Screening crystals of space group P3m1 for a wanted value of the bulk modulus

This experiment searches 12 crystals of space group P3m1 for a bulk modulus of 119 GPa, allowing 4 GPa either way. Each candidate is calculated separately with PW91, using SIESTA.

Before the search starts, the formation energy of the candidates is already available from earlier calculations. The values are collected here.

```
candidate	formation energy (eV/atom)
Cd3TeSeS	-0.546
Si2PbC3	0.581
AlInSbAs	-0.259
AlGaBiSb	-0.071
Mg3TeSeS	-1.199
InBSbAs	0.207
Si2SnC3	0.270
CsRbZrF6	-3.717
CdHgTeS	-0.361
AlIn2Sb2P	-0.168
MgSnN2	-0.377
SiSn	0.131
```

Earlier results for crystals of space group P3m1 show that those with a higher formation energy mostly have a higher bulk modulus. This guides the choice of the next candidate.

The first candidate is Si2SnC3, with a bulk modulus of 168 GPa. The result lies above the target, which points to a lower formation energy. The next candidate is Mg3TeSeS, with -1.199 eV/atom, and it gives 42 GPa. From the last two points, a straight line suggests a formation energy of about -0.301 eV/atom. Among those left, AlInSbAs is closest at -0.259 eV/atom. Its result is 49 GPa. Because the last result falls short of the target, InBSbAs is taken next for its higher formation energy of 0.207 eV/atom. Its result is 61 GPa. The search ends here without a match. From the results so far and the rule that guided the search, the wanted crystal should have a formation energy between 0.207 eV/atom and 0.270 eV/atom, but none of the untried candidates falls in that range. The closest result was that of Si2SnC3, with 168 GPa.